# Change in volume per atom of LuYN2 (P-3m1) as a function of pressure

Target: a change in volume per atom of −5.70 % (tolerance 0.30 %) for LuYN2 (P-3m1), adjusted through the pressure. Method: PBEsol, GPAW. The computed settings are restricted to 4, 8, 12 and 16 GPa.

A first run was made at 8 GPa. It gives −4.06 %. This is above the target. A single run does not show which direction to take, so a second run was made at 16 GPa, giving −7.40 %. From a straight line through the previous two runs, the target is expected at about 11.9 GPa. The next run was therefore made at 12 GPa and gives −5.80 %. With this result inside the tolerance, the search is complete. It required three runs.